## Searching crystals with the rock-salt structure for a chosen degree of spin polarisation near the Fermi level

The question: which of 8 crystals with the rock-salt structure has a degree of spin polarisation near the Fermi level of 29.9 %, within 3.0 %? The degree of spin polarisation near the Fermi level is calculated with LDA in FLEUR, for one candidate at a time. The structures were relaxed beforehand with PBEsol. The table below gives the known mean atomic mass of each candidate.

| candidate | mean atomic mass (u) |
|---|---|
| PrN | 77.46 |
| SmO | 83.18 |
| HoSb | 143.34 |
| SmS | 91.21 |
| CrN | 33.00 |
| PrAs | 107.92 |
| MnS | 43.50 |
| CoO | 37.47 |

Earlier results for crystals with the rock-salt structure show a pattern. Those with a higher mean atomic mass mostly have a higher degree of spin polarisation near the Fermi level. This guides our choice. First up is CrN, with a result of 22.7 %. The value falls short. We choose MnS next, since its mean atomic mass, 43.50 u, is higher. It gives 27.8 %. That is the crystal we wanted. It took two runs.